There are 12 point defects in crystals that contain arsenic to choose from. The target is a change in volume per atom of 1.21 %, with a tolerance of 0.10 %. The candidates are calculated one after another with MACE-MPA-0 in MACE 0.3.16. The table below lists the distance to the site's neighbours of each candidate. These values come from earlier calculations.

| candidate | crystal structure | defect | mean distance to neighbours (Å) |
|---|---|---|---|
| Cu3AsSe4 | I-42m | 16.7% Zn | 2.5052 |
| GaAs | I-4m2 | Sn-doped, −3% biaxial strain in the (001) plane, cell of 32 atoms | 2.5846 |
| Al5As4P | R3m | S-doped, cell of 40 atoms | 2.5004 |
| Ga4AsP3 | Cm | 8.33% Si | 2.3660 |
| SrAl2InAs | P3m1 | Pb-doped, cell of 30 atoms | 2.8874 |
| AlIn2AsN2 | Pm | Zn-doped, cell of 24 atoms | 2.2357 |
| Al2SbAs | F-43m | 12.5% Si | 2.4687 |
| Ga3InAs3P | Pm | S-doped, cell of 32 atoms | 2.5691 |
| AlInAsP | P3m1 | Sn-doped, cell of 36 atoms | 2.6974 |
| ThSc3As4 | Pm-3m | 12.5% Sn | 2.9477 |
| Ga4SbAs2P | R3m | Ge-doped, cell of 32 atoms | 2.4376 |
| AlGa2As3 | Imm2 | Zn-doped, cell of 30 atoms | 2.4704 |

We use a trend to guide the search. For point defects in crystals that contain arsenic, earlier results link a larger distance to the site's neighbours to a larger change in volume per atom in most cases. The first candidate is S-doped Al5As4P. Its change in volume per atom comes out as −0.41 %. This is too low. The next choice is Sn-doped AlInAsP, which has a larger distance to the site's neighbours of 2.6974 Å. Its result is 1.56 %. A linear estimate from the last two results gives a distance to the site's neighbours of about 2.6624 Å. The closest remaining candidate is Sn-doped GaAs, at 2.5846 Å. Its result is 1.20 %. The target of 1.21 % is met within the tolerance. The search over crystals took three runs.